Task: find the thickness of a film with (010) faces at which the surface energy of HfTaNbC3 (Imm2) reaches 1.685 J/m², within 0.002 J/m². Each run calculates the surface energy with PET-OMAD-S in UPET 0.3.1. Runs are possible only at 4.5, 6.7, 9 and 11.2 Å.

A first run at 6.7 Å yields 1.753 J/m². The value is too high. With only one run the direction is unknown, so the next run probes 9 Å and gives 1.685 J/m². With this result inside the tolerance, the search for 1.685 J/m² is complete.